Worked exercise: from a list of 11 films that contain tin, identify one with a surface energy of 0.910 J/m², give or take 0.030 J/m². The calculations use PET-OMat-S in UPET and are done one by one.

We begin with the mean nearest-neighbour distance of each candidate, known from previous calculations and set out below.

```
candidate          crystal structure    film  mean nearest-neighbour distance (Å)
Li2Sn5(100)                   P4/mbm   5.1 Å                                 2.94
NiRuSiSn(100)                 Pmn2_1   3.7 Å                                 2.39
Si3GeSnC3(11-20)                P3m1   5.1 Å                                 1.92
ZrCuSn2(100)                  P4/nmm   4.1 Å                                 2.70
LiPd2Sn(110)                 Heusler   4.4 Å                                 2.71
Si6SnC(11-20)                    R3m  11.2 Å                                 2.14
Si3GeSn2C4(11-20)               P3m1   6.9 Å                                 1.98
SnPb2Te2Se(100)                 Imm2   4.4 Å                                 2.91
CoCuSn2(11-20)                 P-3m1   6.0 Å                                 2.56
Ag3Sn(100)                      Pmmn  12.2 Å                                 2.97
SnO2(001)                   P4_2/mnm   8.0 Å                                 2.03
```

Earlier results for films that contain tin show that those with a larger mean nearest-neighbour distance mostly have a lower surface energy. We use this to guide the choice.

For the first candidate, SnPb2Te2Se(100), we obtain a surface energy of 0.153 J/m². The result is below the target. The next candidate should have a smaller mean nearest-neighbour distance, and Si6SnC(11-20), at 2.14 Å, gives 0.926 J/m². With this result we have found the crystal sought, and the search ends.